Tuning the net spin moment per atom of MnAu2 (I4/mmm) through the thickness of a film with (001) faces

Our aim is to find the thickness of a film with (001) faces at which MnAu2 (I4/mmm) has a net spin moment per atom of 1.49 μB, within 0.01 μB. To this end we carry out a series of PBEsol calculations in GPAW. We should keep in mind that runs are possible only at 4.3, 8.7, 13 and 17.4 Å.

The search opens with a run at 17.4 Å, which gives 1.37 μB. A value that is too low at an end of the range tells us which way to go, since settings exist on one side only. The next step is 13 Å, and this run gives 1.38 μB. The last step went in the right direction but not far enough, so we move further on, to 8.7 Å. It gives 1.46 μB. That step moved the right way yet fell short, so the next run is at 4.3 Å, further along, and it yields 1.49 μB. The result therefore lies close enough to the target of 1.49 μB, and we stop after four runs.

The following table brings together the runs from the preceding discussion, arranged in the order in which they were done.

| thickness (Å) | net moment per atom (μB) |
|---|---|
| 17.4 | 1.37 |
| 13 | 1.38 |
| 8.7 | 1.46 |
| 4.3 | 1.49 |